**Finding the strain along [11-20] under uniaxial stress that gives MgTiO3 (R-3) a chosen mean nearest-neighbour distance**

We look for the strain along [11-20] under uniaxial stress at which the mean nearest-neighbour distance of MgTiO3 (R-3) reaches 1.9160 Å within 0.0006 Å, and answer this with PET-OMat-S calculations in UPET 0.3.1. Calculations are possible at -3, -2, -1 and 0 % and at no intermediate or further settings.

The first run, at -1 %, gives 1.9109 Å.

So far the result is too low, and stretching a crystal usually moves its atoms apart. The search therefore continues with 0 % and obtains 1.9156 Å.

With this value inside the tolerance, no further run is needed.